Finding the pressure that gives PtSnS4 (P2/m) the wanted maximum zone-centre phonon frequency without LO shift

The question addressed here is at which pressure the maximum zone-centre phonon frequency without LO shift of PtSnS4 (P2/m) reaches 339.6 cm⁻¹, within 0.8 cm⁻¹, and calculations with the unnamed code at the PBE+D3(BJ) level are used to answer it. Because runs can be performed only at 0, 1, 2 and 4 GPa, the discussion that follows is confined to these settings.

Starting at 0 GPa, one obtains 331.9 cm⁻¹. A value that is too low at the very end of the range leaves only the settings on one side to be tried, and the search accordingly moved to 1 GPa, where the result was 335.9 cm⁻¹. A straight line through the last two runs reaches the target at about 1.9 GPa, and the nearest available setting, 2 GPa, gives 339.9 cm⁻¹. This lies within the tolerance, and the search ended there.